We have 12 crystals of space group Amm2 that contain boron. We want one with a shear modulus of 161.9 GPa, give or take 5.0 GPa. Each candidate is calculated in turn with PET-OMat-S in UPET 0.3.1. Earlier calculations give the formation energy of each candidate. The table lists these values.

```
candidate   formation energy (eV/atom)
NbMnB2                          -0.544
Fe3Co5B4                        -0.279
B4PN3                           -0.584
VCr3B3C                         -0.440
FeCoB                           -0.285
FePtB2                          -0.082
TaMnB2                          -0.581
Al3BSbAs2P                      -0.238
Cr2WB3                          -0.452
FePdB2                          -0.082
CrCoB2                          -0.369
Al2B2AsP3                       -0.201
```

Earlier results on crystals of space group Amm2 that contain boron help here. Where the formation energy is higher, the shear modulus is mostly lower. The next candidate is chosen on this basis. We start with Fe3Co5B4. The result is 123.1 GPa. The result is too low. CrCoB2 has a lower formation energy, namely -0.369 eV/atom. It comes out at 157.7 GPa. That crystal meets the target of 161.9 GPa. The search ends after two runs.